## Search over biaxial strain in the (0001) plane for a prescribed minimum optical phonon frequency of ScInN2 (P3m1)

This section describes a search for the biaxial strain in the (0001) plane at which the calculated minimum optical phonon frequency of ScInN2 (P3m1) equals 106.1 cm⁻¹ within 0.8 cm⁻¹. All runs used PBEsol as implemented in the unnamed plane-wave code. Runs are available at -3, -2, -1 and 0 % and at no other settings.

Starting at -1 %, we obtain 116.5 cm⁻¹. As the result lies above the target and one point alone does not show which way to proceed, we tried -3 % next, obtaining 105.5 cm⁻¹.

This meets the target within the tolerance, and the search is therefore complete. An interpolation of the results places the exact target of 106.1 cm⁻¹ at about -2.89 %.